Calculations with PBE in SIESTA are used to find, among 14 crystals that contain cadmium, one with a formation energy of -1.5506 eV/atom within 0.0600 eV/atom. Each calculation treats a single candidate. Known values of the mean atomic mass for the candidates are as follows.

| candidate | structure | mean atomic mass (u) |
|---|---|---|
| CdCu2SiSe4 | Pmn2_1 | 72.93 |
| Zn4Cd4TeSeS6 | Fmm2 | 69.38 |
| Mg14CdSb | P-6m2 | 35.90 |
| ZnCdGe2O4 | Cm | 48.38 |
| CdSiO3 | R32 | 37.70 |
| Mg3CdSi2Ge2N8 | P1 | 31.18 |
| Cd2TeSe | P3m1 | 107.85 |
| CdHg2Te2S | Imm2 | 133.47 |
| Mg3CdCo2Te6 | Pm | 89.07 |
| Cd5TeSe3S | Imm2 | 95.86 |
| MgCd4S5 | R3m | 63.42 |
| GaCd4CuO6 | P2/m | 56.58 |
| ZnCdSe2 | P3m1 | 83.93 |
| Mg2Cd3O5 | R3m | 46.58 |

Within crystals that contain cadmium, those with a higher mean atomic mass have in earlier results mostly shown a higher formation energy. The next candidate is chosen with this in mind.

Starting with Cd5TeSe3S, one obtains -0.5501 eV/atom. Being above the target, the result points to a crystal with a lower mean atomic mass. For Mg2Cd3O5, with 46.58 u, the calculation gives -1.6481 eV/atom. A straight line through the last two results places the target at a mean atomic mass of about 50.96 u. Of the remaining candidates, ZnCdGe2O4 comes nearest (48.38 u), and it gives -1.1252 eV/atom. For the target of -1.5506 eV/atom, the required mean atomic mass lies between 46.58 u and 48.38 u, as follows from the results collected and the rule applied in the search. No untried candidate has a mean atomic mass within these bounds, so the search closes with no match. The closest result was that of Mg2Cd3O5, -1.6481 eV/atom.